**Finding the share of Tl replaced by Zn that gives LaTl (CsCl type) the right density**

Calculations with PBEsol in VASP are used to track down the share of Tl replaced by Zn at which the density of LaTl (CsCl type) comes to 8.7 g/cm³, allowing a margin of 0.1 g/cm³. Runs are available at 0, 33.3, 66.7 and 100 % and at no other settings.

The first run, at 100 %, gives 6.8 g/cm³. The search began at the edge of the range, where the result turned out too low. That narrowed the options to settings on one side only, and the following run, with 66.7 %, gives 7.8 g/cm³.

A linear estimate from the last two runs points to roughly 37 %, so the next run uses the nearest available setting, 33.3 %, and yields 8.6 g/cm³. That falls inside the tolerance, which brings the search to a close.